The task is to find the biaxial strain in the (100) plane that brings the density of HfV2H4 (I4_1/a) to 8.36 g/cm³, within 0.02 g/cm³. Calculations with MACE-MPA-0 in MACE 0.3.16 answer it. We restrict the search to -2, -1, 0, +1 and +2 %, since the setup allows runs at these settings only.

We start at 0 % and get 8.19 g/cm³. The current value is too low, and stretching a crystal usually lowers its density. The next run therefore uses -2 % and returns 8.36 g/cm³. The value is close enough to 8.36 g/cm³, so no further runs follow.